For NaLiMg2F6 (Amm2), the pressure was sought at which the effective hole mass equals 2.302 mₑ, within 0.005 mₑ. The answer was obtained from LDA calculations in SIESTA. Only 0, 2.5, 5 and 10 GPa are available as settings for these runs.

The first run, at 0 GPa, gave 2.198 mₑ. Since the first run already used an extreme setting and its value came out too low, the search could only continue in one direction. The next run was made at 2.5 GPa, which gave 2.232 mₑ.

By a linear estimate through the last two runs, about 7.6 GPa would be needed. At 10 GPa, the nearest setting available, 2.304 mₑ was obtained. The tolerance is met by this value, so the search was concluded.